This search looks for the biaxial strain in the (010) plane that brings the volume per atom of NaIO2F2 (Cmcm) to 16.00 Å³ within 0.07 Å³. All runs use PET-MAD-S 1.6 in UPET 0.3.1. At present, the calculations can be carried out at -1.2, 0, +1.2 and +2.4 % only.

Starting at 0 %, the calculation gives 15.49 Å³. The value so far is too low. Because stretching a crystal usually gives it more volume, the next run uses +1.2 %, which gives 15.81 Å³. From the last two runs, a straight line puts the target at about +1.9 %. Closest to that is +2.4 %, with a result of 16.15 Å³. The search ends without a setting that meets the tolerance. Results for the neighbouring settings +1.2 % and +2.4 % bracket 16.00 Å³, yet both miss it. Closest is +2.4 %, with 16.15 Å³, and linear interpolation places the target near +1.9 %.